### Matching the mean nearest-neighbour distance to a target across crystals that contain antimony

Among 13 crystals that contain antimony, which reaches a mean nearest-neighbour distance of 2.7335 Å to within 0.0300 Å? CP2K 2026.2 calculations with PBE+D3(BJ), one candidate at a time, will tell.

The mean atomic mass of each candidate is already known:

| candidate | mean atomic mass (u) |
|---|---|
| BiSbTe2Se (R3m) | 133 |
| InSbTe2Se (R3m) | 114 |
| Al2In2SbAs2P (Pmm2) | 73 |
| BiSbTe2Se (P2/m) | 133 |
| AlGaIn2Sb4 (R3m) | 102 |
| Ga6BSb4As3 (R3m) | 81 |
| In3Sb2As (P3m1) | 110 |
| Al3Ga3Sb3As2P (P31m) | 70 |
| GaB3Sb2N2 (Cm) | 47 |
| ZnAlCuSb2 (Pmmm) | 80 |
| Ga4SbPN2 (I-42m) | 57 |
| Al5Sb3AsP (R3m) | 61 |
| In4SbP3 (P-43m) | 84 |

Earlier results for crystals that contain antimony show that those with a higher mean atomic mass mostly have a larger mean nearest-neighbour distance. This guides the choice of candidates.

1. The first candidate is In4SbP3, with a mean nearest-neighbour distance of 2.6097 Å.
2. Too low, so next comes a crystal with a higher mean atomic mass: AlGaIn2Sb4, at 102 u. It gives 2.7253 Å.

This is the crystal that was looked for. Total: two runs.